**A target Young's modulus among crystals of space group P-6m2**

This record follows a search through 16 crystals of space group P-6m2 for a Young's modulus of 288.34 GPa, within 10.00 GPa. Each candidate is calculated in turn with PET-OMAD-S, using UPET. The volume per atom of each candidate is known from earlier calculations and is listed below.

| candidate | volume per atom (Å³) |
|---|---|
| NiPtRu2 | 13.137 |
| Sc2Zn2P2C | 16.546 |
| HfNbV2N4 | 9.624 |
| Zr3HfAlN3 | 13.807 |
| Hf3MoN4 | 10.923 |
| In2SbP3 | 21.121 |
| Ta6AlSiC4 | 12.852 |
| Al3Ir | 15.257 |
| BaSrPt2As2 | 24.292 |
| Hf2NbMoN4 | 10.702 |
| Ta6AlSnC4 | 13.450 |
| HfAlWC | 14.391 |
| Zr5MoN6 | 11.359 |
| Cu3AuSn4 | 19.259 |
| Sc7Ti | 22.548 |
| NbVN2 | 9.578 |

Earlier results for crystals of space group P-6m2 show that those with a larger volume per atom mostly have a lower Young's modulus. This guides the choice of the next candidate.

The search begins with Sc7Ti, and the result is 77.63 GPa. Too low. Moving to a smaller volume per atom, the search takes Al3Ir, at 15.257 Å³, which returns 97.13 GPa. Since the value falls short of the target, NbVN2 was taken next because of its smaller volume per atom of 9.578 Å³. The result is 512.71 GPa. A linear estimate from the last two results points to a volume per atom of about 12.644 Å³. The closest candidate left is Ta6AlSiC4, at 12.852 Å³. It gives 298.63 GPa. The last two results, joined by a straight line, suggest a volume per atom of about 13.009 Å³. Among those left, NiPtRu2 (13.137 Å³) is closest. The result is 290.23 GPa. This is the crystal we were looking for, and the search ends here.